For FeNiB2 (Amm2), we seek the thickness of a film with (010) faces at which the surface energy comes to 1.710 J/m² within 0.008 J/m², using CHGNet 0.3.0 calculations in the chgnet package. Calculations are available only at 4.4, 5.8, 7.3 and 8.7 Å, so the answer must be chosen from these settings.

Starting at 7.3 Å gives 1.558 J/m². The value is below the target. As a single point gives no direction, the next run is at 5.8 Å, which yields 1.569 J/m².

The last step went the right way but not far enough, so the next run goes further, to 4.4 Å. It gives 1.704 J/m². The result is within the tolerance, which ends the search after three runs.